This workflow looks for the biaxial strain in the (001) plane that brings the in-plane stress of Sr3Ge2As4 (P2_1/c) to -0.8 GPa, allowing a deviation of 0.2 GPa, and answers the question with PET-MAD-S 1.6 calculations in UPET 0.3.1. The available settings are -2, -1, +1 and +2 %, and runs at any other setting are not possible.

A first calculation at +2 % yields 1.3 GPa. The value obtained so far is too high. Because more stretching needs more tensile stress, the search moves to -1 %, which gives -0.8 GPa. This result lies within the tolerance around the target of -0.8 GPa, so the search stops here after two runs.